Among 13 films that contain magnesium, a work function of 2.72 eV (tolerance 0.07 eV) is sought. Each candidate is calculated in turn with PBE using VASP 6.6.1.

The mean nearest-neighbour distance of each candidate is known from previous calculations:

```
candidate       crystal structure                     film  mean nearest-neighbour distance (Å)
Ca2MgPdPt(100)               Imm2                    4.3 Å                                2.701
Mg3Au(0001)              P6_3/mmc                    8.6 Å                                2.782
Mg2Sb3(11-20)               P-3m1                    7.2 Å                                2.878
MgZnPd2(101)                    –   9 Å, Mg at the surface                                2.632
Mg2Ag5(001)                  C2/m                    6.6 Å                                2.843
Mg3Cd(0001)                     –  10 Å, Cd at the surface                                3.138
MgCu2O3(010)                 Pmmn                    9.5 Å                                1.966
Mg3Ru2(001)                P4_132                    3.5 Å                                2.628
Li3Mg2(100)                  C2/m                   14.4 Å                                2.925
MgAu(110)               CsCl type                   18.7 Å                                2.839
CaMg3Cd2(110)                   –   8 Å, Ca at the surface                                2.967
Ca6MgAu(100)                 C2/m                   11.8 Å                                3.000
CaLaMg2(11-20)                  –   7 Å, La at the surface                                3.352
```

For films that contain magnesium, previous results link a larger mean nearest-neighbour distance to a smaller work function in most cases, which informs the next choice.

For MgZnPd2(101), the first candidate, the work function comes out as 4.12 eV.

Too high. The next choice is Mg3Cd(0001), whose mean nearest-neighbour distance is larger at 3.138 Å. It yields 3.89 eV.

This is too high, so the next candidate has a larger mean nearest-neighbour distance: CaLaMg2(11-20), with 3.352 Å. It gives 2.70 eV.

It matches the target of 2.72 eV. Search complete after three runs.